Calculations with PBE, done in Quantum ESPRESSO, are used to find the strain along [0001] under uniaxial stress at which the volume per atom of Zr3Si5C8 (P3m1) comes to 12.61 Å³, within a tolerance of 0.01 Å³. For reference, the available settings are -1, 0, +1 and +2 %, and no others.

We begin at 0 %, which gives 12.68 Å³. So far the result is too high, and stretching a crystal usually gives it more volume. The search therefore continues with −1 %, and the value becomes 12.61 Å³. With this, the target of 12.61 Å³ is reached within the tolerance, and no further runs are needed.